### A search over strain along [100] under uniaxial stress for a given Fermi velocity in VNiPt (Imm2)

The question is at which strain along [100] under uniaxial stress the Fermi velocity of VNiPt (Imm2) reaches 3.64 ×10⁵ m/s, to within 0.03 ×10⁵ m/s. We answer it by calculation with PBE in GPAW 26.7.0. Before these calculations, the structures had been relaxed with a different method, PBEsol. We should keep in mind that runs can only be made at the following settings: -2, -1, 0, +1 and +2 %.

A first run at +2 % yields 3.34 ×10⁵ m/s.
The first run used a setting at one end of the available range, and its value came out too low. Only settings on one side remain, so the next run uses 0 %. It gives 3.62 ×10⁵ m/s.
With this the target of 3.64 ×10⁵ m/s is reached within the tolerance, and the search ends after two runs.